Which of 9 crystals of space group P4/mmm has a minimum direct gap of 2.0 eV, within 0.1 eV? To find out, the minimum direct gap was calculated for one candidate after another with PBEsol in CP2K 2026.2. Before these calculations, the structures were relaxed using a different method, PBE.

The mean atomic mass was already available for all the candidates and is listed below.

\begin{tabular}{lr}
\hline
candidate & mean atomic mass (u) \\
\hline
LaYAl2O6 & 38 \\
Sr3ZrTi2O9 & 40 \\
SrZr2PbO6 & 57 \\
Ca2TaAlO6 & 38 \\
Ba2TaAlO6 & 58 \\
Sr2HfTiO6 & 50 \\
Sr2TaAlO6 & 48 \\
BaTi2PbO6 & 54 \\
TaAlPb2O6 & 72 \\
\hline
\end{tabular}

Earlier results for crystals of space group P4/mmm show that those with a higher mean atomic mass mostly have a smaller minimum direct gap, and this was used to guide the choice of candidates.

I began with TaAlPb2O6, which gives 1.3 eV. Since the result is too low, I moved to Ba2TaAlO6, whose mean atomic mass is lower at 58 u, and this gives 1.4 eV. The result falls short of the target, so Sr2TaAlO6 was chosen for its lower mean atomic mass (48 u). It gives 1.7 eV. The value is below the target, so the next candidate has a lower mean atomic mass. This is Sr3ZrTi2O9 (40 u), which gives 2.0 eV. As this falls within the tolerance, this crystal is the one sought, and no further crystals were examined.